Matching a prescribed ionisation energy within films with (001) faces

This section identifies which of 14 films with (001) faces has an ionisation energy of 7.2 eV, within 0.2 eV. The ionisation energy is calculated for one candidate at a time with r2SCAN in GPAW 26.7.0. Each candidate's band gap has been determined in earlier calculations. The values are as follows.

```
candidate	crystal structure	film	band gap (eV)
LuVO4(001)	I4_1/a	5.5 Å	3.4
KNaTe(001)	Pnma	9.2 Å	2.3
SiSn(001)	Pmma	6.1 Å, H-capped	1.3
GeSn(001)	Pmma	12.3 Å, H-capped	0.2
SiO2(001)	P4_12_12	5.3 Å	4.1
BaWO4(001)	I4_1/a	6.3 Å	5.1
SnS2(001)	Fd-3m	10.5 Å	1.2
Si(001)	diamond	8.2 Å, H-capped	1.7
PbSe(001)	rock salt	6.2 Å	1.6
Al4GeO8(001)	C2/m	22.8 Å	2.8
Y2HfO5(001)	Cmcm	5.4 Å	3.0
HfO2(001)	rutile	8.0 Å	3.8
MgTiO3(001)	C2/m	6.4 Å	3.5
C(001)	Ia-3	4.5 Å, H-capped	3.3
```

Among films with (001) faces, a larger band gap has in earlier results mostly gone together with a higher ionisation energy, and the selection follows this relation. For the first candidate, C(001), the calculation gives 4.0 eV. This is too low, so a crystal with a larger band gap is taken next: BaWO4(001), whose band gap is 5.1 eV. It gives 7.1 eV. The result matches the target of 7.2 eV within the tolerance, so this is the crystal that was looked for.